**Search for a target surface energy among films with (10-10) faces that contain antimony**

To find which of 10 films with (10-10) faces that contain antimony had a surface energy of 0.308 J/m² (tolerance 0.010 J/m²), I calculated the surface energy candidate by candidate using UPET 0.3.1 with PET-OMAD-S. For each candidate, the mean nearest-neighbour distance from earlier calculations is shown in the table.

| candidate | crystal structure | film | mean nearest-neighbour distance (Å) |
|---|---|---|---|
| GaSb(10-10) | wurtzite | 7.6 Å | 2.61 |
| NaSnSb(10-10) | P6_3mc | 3.7 Å | 2.86 |
| LiSbTe2(10-10) | P-3m1 | 7.4 Å | 2.84 |
| PtSb(10-10) | NiAs type | 3.7 Å | 2.68 |
| AlSb(10-10) | wurtzite | 15.0 Å | 2.64 |
| CuAuSb2(10-10) | P-3m1 | 14.9 Å | 2.65 |
| CaHgSb(10-10) | P-62m | 13.8 Å | 3.01 |
| Al2Ga3InSb6(10-10) | P31m | 6.6 Å | 2.64 |
| In6Sb5P(10-10) | P-3m1 | 3.7 Å | 2.90 |
| PtSb2(10-10) | P-3m1 | 13.8 Å | 2.64 |

I relied on a trend seen in earlier results for films with (10-10) faces that contain antimony: a larger mean nearest-neighbour distance mostly came with a lower surface energy.

I started with AlSb(10-10), which gave 0.536 J/m².

The result was above the target, so the next candidate needed a larger mean nearest-neighbour distance. I chose NaSnSb(10-10) (2.86 Å), which gave 0.435 J/m².

Too high, so I moved to a larger mean nearest-neighbour distance and tried CaHgSb(10-10), whose mean nearest-neighbour distance is 3.01 Å. The result was 0.314 J/m².

Since that was close enough to 0.308 J/m², this crystal was the one sought.